Using PBEsol in VASP, we calculate the volume per atom of 11 crystals that contain tellurium one at a time until one comes to 31.4 Å³, within 0.2 Å³. For each candidate the mean atomic mass is known in advance, as shown in the following table.

```
candidate           mean atomic mass (u)
NaBiTe2 (R-3m)                    121.79
Ge2Sb2Te5 (P-1)                   114.09
ZnIn2Te2Se2 (C2)                  101.17
Zn3In3As2PTe3 (Cm)                 92.02
In2TeS (R-3m)                      97.32
TaNbTe8 (P422)                    129.47
CdCuAgSiTe4 (I-4)                 102.79
Pb5TeSe4 (I-4m2)                  147.95
CdHgTeSe (Pmm2)                   129.89
SbTe (P-3m1)                      124.68
Pb5Te4S (I4/mmm)                  157.85
```

We choose with a rule drawn from earlier results for crystals that contain tellurium: a higher mean atomic mass mostly means a larger volume per atom.

The search begins with In2TeS, which gives 25.4 Å³.

Since this falls short, we choose a candidate with a higher mean atomic mass, namely CdHgTeSe (129.89 u). Its result is 31.5 Å³.

With 31.5 Å³, CdHgTeSe meets the target of 31.4 Å³, after two runs.